This search goes through 12 crystals of space group P-6m2 until one reaches a volume per atom of 13.00 Å³ within 0.30 Å³. Calculations use PBE+D3(BJ) in VASP 6.6.1, one candidate at a time. The mean atomic mass is available for each candidate beforehand:

```
candidate	mean atomic mass (u)
Ag3BrCl2	79.1
ZnGeN2	41.5
W3SnS8	77.2
ZrTiSe4	75.8
NbMoSe4	84.1
ReSnTe2S2	104.0
ReSnS4	72.2
VMoSe2S2	61.5
AlInTe2	99.3
ZrMoS4	52.6
TaMoBr2N2	77.5
ScVSe2O2	47.6
```

For crystals of space group P-6m2, earlier results link a higher mean atomic mass to a larger volume per atom in most cases. This trend guides which candidate is tried next.

1. The search begins with VMoSe2S2, whose volume per atom is 18.19 Å³.
2. The result is above the target. We move to a lower mean atomic mass and try ZnGeN2 (41.5 u), which gives 12.95 Å³.

This is the crystal the search was looking for.